Search over share of S replaced by Te for a wanted lattice parameter a of Li2S (antifluorite)

The lattice parameter a of Li2S (antifluorite) is to reach 6.2591 Å within 0.0400 Å. The share of S replaced by Te needed is found by calculations with PET-OMAD-S in UPET. Runs are possible only at 0, 25, 75 and 100 %.

The first run, at 25 %, gives 5.8584 Å. The result is too low, but a single run does not give the direction. At 100 %: 6.4474 Å. A straight line through the last two runs reaches the target at about 76 %. The nearest available setting, 75 %, gives 6.2536 Å. That matches 6.2591 Å within tolerance, and the search stops here, after three runs.